We search 9 elemental crystals for one with a Drude plasma energy of 6.37 eV (to within 0.20 eV), calculating candidates one by one with PBEsol in the unnamed code. Earlier calculations give the Fermi velocity of each candidate, listed below.

```json
[
  {"candidate": "Ir (P4_2/mnm)", "mean Fermi velocity (×10⁵ m/s)": 3.65},
  {"candidate": "Ir (fcc)", "mean Fermi velocity (×10⁵ m/s)": 8.01},
  {"candidate": "Al (hcp)", "mean Fermi velocity (×10⁵ m/s)": 15.07},
  {"candidate": "Nb (bcc)", "mean Fermi velocity (×10⁵ m/s)": 5.68},
  {"candidate": "Ir (hcp)", "mean Fermi velocity (×10⁵ m/s)": 5.40},
  {"candidate": "Nb (Fddd)", "mean Fermi velocity (×10⁵ m/s)": 5.76},
  {"candidate": "Al (fcc)", "mean Fermi velocity (×10⁵ m/s)": 14.91},
  {"candidate": "In (I4/mmm)", "mean Fermi velocity (×10⁵ m/s)": 16.08},
  {"candidate": "Nb (fcc)", "mean Fermi velocity (×10⁵ m/s)": 5.00}
]
```

Among elemental crystals, a higher Fermi velocity has mostly gone with a higher Drude plasma energy in earlier results. We use this to pick candidates.

1. Starting with In, we obtain a Drude plasma energy of 10.56 eV.
2. The value is above the target. The next candidate should have a lower Fermi velocity. Nb (Fddd) has 5.76 ×10⁵ m/s, and it gives 7.97 eV.
3. To bring the value down, the search moves to a lower Fermi velocity and takes Nb (fcc) (5.00 ×10⁵ m/s), which gives 8.33 eV.
4. Against expectation, Nb (fcc) moved the result away from the target. The Fermi velocity is clearly only part of the picture, and we continue. To bring the value down, the search moves to a lower Fermi velocity and takes Ir (P4_2/mnm) (3.65 ×10⁵ m/s), which gives 6.37 eV.

With this result the crystal meets the target of 6.37 eV, and we stop after four runs.